### Crystals of three elements selected by Debye temperature

Among 12 crystals of three elements, one with a Debye temperature of 598 K within 10 K is sought. Candidates are calculated one after another using PET-OMat-S in UPET. The following table gives the known mean atomic mass of every candidate.

| candidate | structure | mean atomic mass (u) |
|---|---|---|
| ZrTaC2 | P-3m1 | 74.0 |
| NbCrN2 | Fd-3m | 43.2 |
| TiGa2Ag | P-6m2 | 73.8 |
| VPdSi2 | Pmc2_1 | 53.4 |
| Sc4InN5 | R-3m | 36.5 |
| NiAs2O6 | P-31m | 33.8 |
| Si5PbC6 | P3m1 | 35.0 |
| NbV3O8 | Cmmm | 31.1 |
| Al5Cu4Au | Cm | 58.6 |
| Ni5RhMo2 | Amm2 | 73.5 |
| In2GeTe | I-42d | 107.5 |
| Nb3AlCu2 | P4/mmm | 72.1 |

The choice of candidates rests on a trend seen in earlier results for crystals of three elements, where a higher mean atomic mass mostly comes with a lower Debye temperature.

The first candidate is VPdSi2, with a Debye temperature of 438 K. Since the result is too low, NbV3O8 is chosen next for its lower mean atomic mass (31.1 u). Its calculation yields 679 K. Joining the two latest results by a straight line gives a mean atomic mass of roughly 38.6 u for the target. Among those left, Sc4InN5 (36.5 u) is nearest, and its result is 713 K. With Sc4InN5, the result moves away from the target, which shows that the mean atomic mass is not all that counts. The search is continued. Since the result is too high, NbCrN2 is chosen next for its higher mean atomic mass (43.2 u). Its calculation yields 606 K. This crystal is therefore the one sought, and the search ends.